# Finding the share of In replaced by Al that gives In3AsP2 (Cm) the wanted lattice parameter b

Using GFN1-xTB in tblite, we look for the share of In replaced by Al at which In3AsP2 (Cm) reaches a lattice parameter b of 4.0143 Å, allowing 0.0100 Å either way. The available settings are 0, 66.7, 83.3 and 100 %, and no others can be run.

The first run, at 100 %, gives 3.9318 Å. With the first run at one end of the range and its value too low, the remaining choices all lie on one side. Running 66.7 % gives 4.0338 Å. The target sits between 66.7 % and 100 %, so we go to 83.3 % and get 3.9788 Å. So the target of 4.0143 Å is bracketed by two neighbouring settings, 66.7 % and 83.3 %, without either being close enough. The closest result is 4.0338 Å, for 66.7 %. A linear estimate between the two puts the crossing at about 73 %.

Here are all the runs described above, in the order we did them:

| share replaced (%) | b (Å) |
|---|---|
| 100 | 3.9318 |
| 66.7 | 4.0338 |
| 83.3 | 3.9788 |